**A target minimum direct gap among crystals of space group I-4m2 that contain selenium**

Among 9 crystals of space group I-4m2 that contain selenium, one with a minimum direct gap of 2.2 eV is sought, within 0.1 eV. The candidates are calculated one by one with B3LYP in VASP 6.6.1. Before these calculations, all structures had been relaxed with PBEsol.

The table below gives the known mean atomic mass of every candidate.

```
candidate   mean atomic mass (u)
BeCd2Te2Se                    95
Mg3Te2Se                      68
Cd2HgTe2Se                   127
Cd3Te2Se                     112
Hg3Te2Se                     156
Cd5SeS4                       77
Zn3Te2Se                      88
Pb5SeS4                      124
ZnCd2Te2Se                   104
```

Earlier results for crystals of space group I-4m2 that contain selenium show a trend. Those with a higher mean atomic mass mostly have a smaller minimum direct gap. This trend guides the choice of candidates. Candidate one is Cd2HgTe2Se. Its calculated minimum direct gap is 1.0 eV. The result is below the target. The next candidate should have a lower mean atomic mass. That is BeCd2Te2Se, at 95 u, which gives 2.2 eV. The value for BeCd2Te2Se, 2.2 eV, is within the tolerance. The search is complete.